We search 10 crystals of space group Cmmm that contain oxygen for a density of 8.440 g/cm³, within 0.100 g/cm³, calculating one candidate at a time with LDA in VASP. The table below gives the known mean atomic mass of every candidate.

\begin{tabular}{lr}
\hline
candidate & mean atomic mass (u) \\
\hline
SiGeO4 & 27 \\
Hf2WMoO8 & 64 \\
NbIr2RuO8 & 59 \\
NbSiO4 & 31 \\
SiCO4 & 17 \\
NaLiTa2O6 & 49 \\
LiLa4AgO8 & 57 \\
V2WMoO8 & 42 \\
RhIr3O8 & 67 \\
BaCu3O4 & 49 \\
\hline
\end{tabular}

The choice is guided by earlier results for crystals of space group Cmmm that contain oxygen, in which a higher mean atomic mass mostly coincides with a higher density.

We start with BaCu3O4, which gives 5.737 g/cm³. Being below the target, this calls for a higher mean atomic mass. RhIr3O8, at 67 u, gives 10.821 g/cm³. From a straight line through the two latest results, the target corresponds to a mean atomic mass of roughly 59 u. Among the remaining crystals, NbIr2RuO8 (59 u) is closest. Its result is 9.093 g/cm³. A straight line through the last two results puts the target at a mean atomic mass of about 56 u. Of the remaining candidates, LiLa4AgO8 comes nearest (57 u) and gives 7.263 g/cm³. The search produced no match. Its rule and the results obtained narrow the required mean atomic mass to between 57 u and 59 u, and no candidate still untested lies in that range. Of the crystals computed, NbIr2RuO8 gave the closest value, 9.093 g/cm³.